**Selecting one of the crystals that contain indium by its band gap**

One at a time, candidates from 11 crystals that contain indium are calculated with r2SCAN in VASP, until one shows a band gap of 1.18 eV within 0.08 eV. Before these calculations, the structures were relaxed with a different method, PBE.

For each candidate, the mean atomic mass is already known:

```
candidate            mean atomic mass (u)
In2Ag3Ge2 (C2/m)                      100
Ti4AlInO2 (P-6m2)                      46
AlInCu2O4 (Imm2)                       42
Sc2GaInN4 (I-4m2)                      41
Ga2In3As2P3 (Imm2)                     73
Al2In2Sb2AsP (Pmm2)                    79
InBSbN (Cm)                            65
GaIn2Sb3 (Imm2)                       111
InTl2SbS4 (P-42m)                      97
Al3InO6 (R-3)                          29
In2Ni3Sb2 (C2/m)                       93
```

The choice is guided by a trend seen in earlier results for crystals that contain indium: those with a higher mean atomic mass mostly show a smaller band gap.

1. For the first candidate, Sc2GaInN4, the result is 1.93 eV.
2. The result is above the target. The next candidate, InBSbN, has a higher mean atomic mass of 65 u and gives 0.00 eV.
3. A linear estimate places the target at a mean atomic mass of about 50 u. The nearest candidate still available is Ti4AlInO2, with 46 u, and its result is 0.00 eV.
4. Too low, so AlInCu2O4 is tried next, with a lower mean atomic mass of 42 u. Its result is 1.18 eV.

That matches the target of 1.18 eV, and the search stops with this crystal.